Find one of 15 films that contain bromine whose ionisation energy is 5.34 eV, within 0.09 eV. You compute the candidates one after another using PBE in VASP. Earlier calculations give the band gap for every candidate. We collect these values in the following table.

| candidate | crystal structure | film | band gap (eV) |
|---|---|---|---|
| Cs2SnI4Br2(101) | I4/mmm | 13.6 Å | 0.7 |
| Cu3I2Br(100) | Imm2 | 4.2 Å | 1.8 |
| CuAgBr2(11-20) | P3m1 | 8.3 Å | 1.3 |
| Li4BrCl3(10-10) | – | 14 Å, Br at the surface | 4.8 |
| RbMnBr3(10-10) | P6_3/mmc | 13.2 Å | 1.3 |
| Cs2PtBr4F2(110) | – | 8 Å, F at the surface | 1.7 |
| Cd3Br4F2(100) | I4/mmm | 16.2 Å | 1.8 |
| CsLiBr2(100) | P4/nmm | 13.1 Å | 4.2 |
| ZnHgBiBr(11-20) | P3m1 | 9.4 Å | 0.5 |
| Na2BrF(110) | P4/mmm | 11.2 Å | 4.4 |
| Rb2BrCl(110) | P4/mmm | 11.6 Å | 3.9 |
| CsAlBr4(001) | Pnma | 5.1 Å | 4.5 |
| CrCuAsBr(11-20) | R3m | 5.6 Å | 0.3 |
| Cs2BrCl(10-10) | R-3m | 4.4 Å | 3.3 |
| CsKBr2(11-20) | R-3m | 5.0 Å | 4.1 |

Among films that contain bromine, those with a larger band gap mostly have a higher ionisation energy in earlier results, and this guides our choice.

First you compute Cs2PtBr4F2(110) and get 5.86 eV. Since the value exceeds the target, ZnHgBiBr(11-20) comes next, with a smaller band gap of 0.5 eV. It gives 4.65 eV. The value is too low. Next is CuAgBr2(11-20), whose band gap of 1.3 eV is larger, and the result is 5.29 eV. The value is close enough to 5.34 eV, so this crystal is the answer.